Our task is to find the biaxial strain in the (100) plane at which GaAlN2 (Pm) has a band gap of 2.883 eV, within 0.010 eV. Calculations with HSE06@PBE, run in GPAW, will answer it. The atomic positions and cell shapes come from an earlier relaxation with PBEsol. We can carry out runs at -1.5, -0.75, 0, +0.75 and +1.5 % and at no other settings.

The first run, at 0 %, gives 3.070 eV.

The value is too high, but from one run we cannot tell the direction. So we try -1.5 %, which gives 3.157 eV.

The result moved the wrong way, so the next run is at +1.5 %, in the opposite direction. It gives 2.880 eV.

That is close enough to the target of 2.883 eV, so we stop.

Between the runs, interpolation gives about +1.476 % as the setting for exactly 2.883 eV.